### Biaxial strain in its plane as a control on the mean nearest-neighbour distance of HfSe2 (single layer)

Calculations with PBEsol in the unnamed plane-wave code are used to determine the biaxial strain in its plane at which HfSe2 (single layer) has a mean nearest-neighbour distance of 2.666 Å, to within 0.001 Å. No settings other than -1, -0.5, 0, +0.5 and +1 % were considered in the runs.

The search opens with a run at 0 %, which gives 2.676 Å.

The current value is too high, and the physics offers a clear guide here: stretching a crystal usually moves its atoms apart. Following this, the search turns to −1 %, where the value is 2.666 Å. That result is close enough to the target, so no further runs are needed. In total the search took two runs.